### Search over thickness of a film with (11-20) faces for a chosen work function of Re3N (P-6m2)

The aim is to find the thickness of a film with (11-20) faces that brings the work function of Re3N (P-6m2) to 5.028 eV, with a tolerance of 0.006 eV. Runs were done with LDA in VASP 6.6.1. Prior to these calculations, the geometries were relaxed using another method, PBEsol. Apart from 4.2, 5.6, 7 and 8.4 Å, no settings are accessible to the runs.

At 8.4 Å, a value of 5.047 eV is obtained. 5.6 Å was taken next, giving 4.919 eV. This follows because the first run, made at an extreme setting, was too high, so only settings on one side were left.

The results at 5.6 Å and 8.4 Å bracket the target. A run at 7 Å, between the two, yields 5.031 eV. The target of 5.028 eV is thus met within tolerance, and the search stops here.